For LiH (rock salt), I searched for the share of Li replaced by Na that brings the transverse speed of sound to 3.74 km/s ± 0.20 km/s. All runs used PBEsol in VASP. Calculations can be carried out at 0, 25, 50, 75 and 100 % and at no other setting.

At 25 %, the first result was 5.70 km/s.

The value is above the target. To find the direction, I tried 50 %, which gave 4.78 km/s.

The linear estimate from the two latest runs is 78 %. Taking the nearest setting, 75 %, I obtained 4.20 km/s.

A straight line through the last two runs reaches the target at about 95 %. The nearest available setting is 100 %, which gave 3.75 km/s.

The result lies within the tolerance of the target, so no further runs are needed.